The target is an elastic constant C44 of 144.57 GPa, within 4.00 GPa. The candidates are 15 crystals that contain aluminium. Each is calculated in turn with PET-MAD-S 1.6 in UPET.

The table gives the formation energy for each candidate. These values come from earlier calculations.

| candidate | formation energy (eV/atom) |
|---|---|
| Al3In3Sb4N2 (P3m1) | −0.0719 |
| Al2SbP (P3m1) | −0.3950 |
| Ti4AlSiN2 (P-6m2) | −1.3216 |
| AlAgTe2 (R-3m) | −0.2989 |
| AlGa3In4N8 (P-4) | −0.4723 |
| Sc3Al2InN6 (P3m1) | −1.4489 |
| ScAl2In3N6 (P31m) | −0.8590 |
| Nb6AlIn (Pm-3) | −0.1395 |
| Ti3Al2RuN2 (P3m1) | −0.9558 |
| Al2GaInSb4 (P-4m2) | −0.2390 |
| Al3Sb2As (P3m1) | −0.3436 |
| Al3GaSb4 (P-43m) | −0.2512 |
| NbAl5 (P-3m1) | −0.0317 |
| SrMg2Al (P4/mmm) | 0.0306 |
| AlGaIn2Sb4 (P3m1) | −0.2143 |

We limit the rule to crystals that contain aluminium. For these, earlier results show that a higher formation energy mostly means a lower elastic constant C44. The next candidate is chosen accordingly.

The first candidate is Nb6AlIn. Its elastic constant C44 comes out as 42.11 GPa. The result lies below the target. So we move to a lower formation energy. Ti4AlSiN2, with −1.3216 eV/atom, gives 146.60 GPa. The result meets 144.57 GPa. So this crystal is the answer.